Aim of this series: the biaxial strain in the (001) plane giving Nb2AsP (Imm2) a volume per atom of 16.72 Å³ within 0.01 Å³, found from runs with PBE in GPAW. We could run the calculations at -0.5, 0, +0.5 and +1 %, and at no other settings.

The first run, at 0 %, gave 16.81 Å³. So far the result was too high. It is known that stretching a crystal usually gives it more volume. On that basis -0.5 % was chosen next. It gave 16.72 Å³. That met the target within the tolerance. The search was closed after two runs.